# Screening of crystals of space group P-1 with respect to band gap

Among 9 crystals of space group P-1, the one with a band gap of 4.949 eV, within 0.100 eV, was sought. The band gap was calculated for one candidate at a time at the PBE0@PBE level with GPAW. Prior to these calculations, all structures were relaxed at the r2SCAN+D3(BJ) level. The following table gives the known mean atomic mass for each candidate.

| candidate | mean atomic mass (u) |
|---|---|
| P3H5O10 | 14 |
| AsP2H5O10 | 17 |
| Ga2Ge4O11 | 36 |
| Al2Ge4O11 | 31 |
| Cd3Br4Cl2 | 81 |
| As3H5O10 | 22 |
| As2PH5O10 | 19 |
| In2Ge4O11 | 41 |
| MoTe4Br | 114 |

Candidates were selected with the help of earlier results for crystals of space group P-1, which show that a higher mean atomic mass mostly coincides with a smaller band gap.

1. The calculation for P3H5O10, chosen as the first candidate, yielded 8.671 eV.
2. The result lay above the target. Accordingly, a candidate with a higher mean atomic mass was selected, namely Cd3Br4Cl2 (81 u), which gave 4.754 eV.
3. This result is too low, so a crystal with a lower mean atomic mass was chosen next: Ga2Ge4O11, whose mean atomic mass is 36 u. It gave 4.626 eV.
4. The result for Ga2Ge4O11 moved away from the target, contrary to the rule of thumb, which indicates that the mean atomic mass is not the only factor. The search was nevertheless continued. Since the value fell short of the target, Al2Ge4O11, with a lower mean atomic mass of 31 u, was calculated next, yielding 4.989 eV.

This crystal matches the target of 4.949 eV within the tolerance and was accordingly taken as the result of the search.